The aim is a volume per atom of 13.6 Å³ for Ba2NbRuO6 (P4/mmm), within 0.1 Å³, and the setting to vary is the biaxial strain in the (001) plane. Each run is a PBE calculation in GPAW 26.7.0. Keep in mind that the only settings I am able to compute are 0, +1, +2 and +3 %.

To start, I take +1 % and get 13.8 Å³. The value so far is too high. Since stretching a crystal usually gives it more volume, I move to 0 %, which gives 13.6 Å³. That meets the target 13.6 Å³ within the tolerance, and I stop.